Among 9 crystals of space group R3m that contain fluorine, one is sought whose lattice parameter c lies within 0.1000 Å of 20.1712 Å. The lattice parameter c is obtained candidate by candidate from PBE calculations in GPAW 26.7.0.

The mean atomic mass of each candidate is already known and is listed below.

| candidate | mean atomic mass (u) |
|---|---|
| Cs2GaTlCl3F3 | 70.3 |
| Sr2ClF3 | 44.6 |
| Cs2GaTlI3F3 | 97.8 |
| Cs2GaTlBr3F3 | 83.7 |
| BaZrO2F2 | 49.8 |
| BaCeO2F2 | 57.9 |
| Cs2Tl2Cl3F3 | 83.8 |
| BaSnO2F2 | 54.3 |
| Cs2Ga2Cl3F3 | 56.9 |

Within crystals of space group R3m that contain fluorine, earlier work shows that a smaller lattice parameter c is mostly found together with a higher mean atomic mass, and candidates are chosen accordingly.

Starting with BaZrO2F2, one obtains 20.4733 Å. The result exceeds the target. The next candidate is therefore BaSnO2F2, whose mean atomic mass is higher at 54.3 u, and it yields 20.2077 Å. The result falls within the tolerance of the target, so this is the crystal being sought.